# Search among films that contain vanadium for a given density of states near the Fermi level

This search looked for a crystal among 12 films that contain vanadium whose density of states near the Fermi level came to 1.0 states/eV per atom within 0.1 states/eV per atom, calculating each candidate in turn with PBE in VASP 6.6.1. Before the search, the mean nearest-neighbour distance of each candidate was known from earlier calculations. The values were these.

| candidate | crystal structure | film | mean nearest-neighbour distance (Å) |
|---|---|---|---|
| TaNbVC3(010) | Imm2 | 6.6 Å | 2.1112 |
| V2Cl(001) | C222 | 23.0 Å | 2.3940 |
| VN(11-20) | P6_3/mmc | 5.5 Å | 1.9243 |
| VB2(11-20) | – | 8 Å, V at the surface | 1.8977 |
| VSi2(0001) | P6_222 | 12.7 Å | 2.4857 |
| VO2(100) | – | 9 Å, O at the surface | 1.8428 |
| Ta2VC3(10-10) | P-3m1 | 8.1 Å | 2.0371 |
| Sr2VO4(001) | I4/mmm | 6.4 Å | 2.1485 |
| NbVP2(010) | Imm2 | 4.9 Å | 2.3914 |
| TiVW2N2(100) | Imm2 | 8.4 Å | 2.0584 |
| NbVO4(100) | Imm2 | 6.0 Å | 1.8500 |
| VPt2(001) | Immm | 16.8 Å | 2.6993 |

Among films that contain vanadium, a larger mean nearest-neighbour distance had mostly gone with a higher density of states near the Fermi level in earlier results, and the candidates were chosen accordingly. The first candidate, TiVW2N2(100), gave a density of states near the Fermi level of 0.7 states/eV per atom. The result fell short of the target, and V2Cl(001), whose mean nearest-neighbour distance was 2.3940 Å, was chosen for its larger mean nearest-neighbour distance. It gave 1.4 states/eV per atom. From the last two results, a straight line gave a mean nearest-neighbour distance of roughly 2.2022 Å for the target. Sr2VO4(001), with 2.1485 Å, was nearest among those left and gave 0.4 states/eV per atom. A linear estimate through the last two results suggested a mean nearest-neighbour distance near 2.2958 Å. The nearest remaining candidate, NbVP2(010) at 2.3914 Å, yielded 1.0 states/eV per atom. This crystal met the tolerance, and the search stopped after four runs.